# Finding the biaxial strain in the (0001) plane that gives SiSnC2 (P3m1) a specified band gap

At which biaxial strain in the (0001) plane does the band gap of SiSnC2 (P3m1) come to 2.00 eV, within 0.01 eV? Calculations with HSE06@PBE, carried out in GPAW 26.7.0, are used to answer this. The crystal structures had been relaxed with PBE before these calculations. Only the settings -1.5, -1, -0.5 and 0 % are available for the runs.

The search begins at -0.5 %, where the result is 2.07 eV. The value is too high, but the direction in which to move is not yet known. A second run is therefore made at -1.5 %, giving 2.00 eV. This result is acceptable within the tolerance, which ends the search.